On the dependence of the band gap of Zn3CdSeS3 (R3m) on share of Zn replaced by Mg

For Zn3CdSeS3 (R3m), we seek the share of Zn replaced by Mg that brings the band gap to 2.614 eV, allowing a deviation of 0.050 eV. The values come from GPAW calculations with r2SCAN. Calculations are available at 0, 33.3, 66.7 and 100 % and at no other settings.

The first run, at 0 %, gives 1.995 eV.
Since the first run sat at a limit of the range and undershot, the remaining candidates all lie on one side. Of these, 66.7 % comes next, with a result of 2.601 eV.
That is close enough to the target of 2.614 eV, so no further run is needed.